For 9 crystals that contain lutetium, the minimum direct gap is computed candidate by candidate with LAK in VASP 6.6.1 until one reaches 7.81 eV within 0.20 eV.

Known values of mean atomic mass for all candidates are as follows.

```
candidate  structure  mean atomic mass (u)
LuScO3          P3m1                  53.6
LuNbO4         P-4m2                  55.3
La2LuAlO6     P4/mmm                  57.6
LuTaO4          Cmmm                  70.0
LuScIn2N4         Cm                  63.2
LaLuF6          P2/m                  53.5
LuYF6           P2/m                  47.2
LuScF6          P2/m                  41.7
LaLuAl2O6        R32                  46.4
```

Previous results for crystals that contain lutetium establish a tendency for the minimum direct gap to be smaller where the mean atomic mass is higher. The search makes use of this.

Initial candidate: LaLuF6, with 7.27 eV.

The value falls short of the target. LuYF6, whose mean atomic mass is lower at 47.2 u, is calculated next. It gives 7.89 eV.

With this result, the crystal matching the target of 7.81 eV is found.